**Reaching a wanted minimum direct gap in MgO (rock salt): a scan of the biaxial strain in the (001) plane**

For MgO (rock salt), the biaxial strain in the (001) plane is varied until the minimum direct gap reaches 4.709 eV within 0.020 eV, with each run calculated by PBE+D2 in Quantum ESPRESSO 7.5. The choice is limited to -1.6, -0.8, 0, +0.8 and +1.6 %, because runs were possible only at these settings.

Starting at 0 % gives a value of 4.842 eV. Too high so far, and with only one run the direction is not known. A second run at -0.8 % gives 4.934 eV. A linear estimate based on the last two runs points to about +1.16 %. We therefore run at +0.8 %, the closest available setting, and obtain 4.722 eV. The result lies close enough to 4.709 eV to count as a match, and the search stopped here.